The thickness of a film with (10-11) faces at which Ti (P6/mmm) has the wanted density of states near the Fermi level

Which thickness of a film with (10-11) faces puts the density of states near the Fermi level of Ti (P6/mmm) at 1.499 states/eV per atom, within 0.030 states/eV per atom? Calculations with LDA in CP2K 2026.2 settle it. Geometries come from an earlier relaxation with r2SCAN. Runs are only available at 6.8, 11.4, 15.9 and 20.5 Å.

First run at 15.9 Å, result 1.339 states/eV per atom. Too low. With one point the direction is unclear, so a second run at 20.5 Å gives 1.262 states/eV per atom. That made it worse, so the next run is at 6.8 Å on the other side, giving 1.884 states/eV per atom. 6.8 Å and 15.9 Å bracket the target, so 11.4 Å is next. It gives 1.493 states/eV per atom. Close enough to 1.499 states/eV per atom, so that ends the search after four runs.